At which biaxial strain in the (0001) plane does the in-plane stress of ZrHfS4 (P-3m1) come to −2.179 GPa, to within 0.400 GPa? This is answered here by PBE+D3(BJ) calculations using VASP 6.6.1. Runs are limited to the following settings: -2.4, -1.2, +1.2 and +2.4 %.

Starting at +1.2 %, the calculation yields 1.906 GPa. A value that is too high has been obtained up to this point. Given that more stretching needs more tensile stress, the next run is made at −1.2 %. The result is −2.092 GPa. Agreement with the target within the tolerance is reached, and the search is closed, two runs having been made.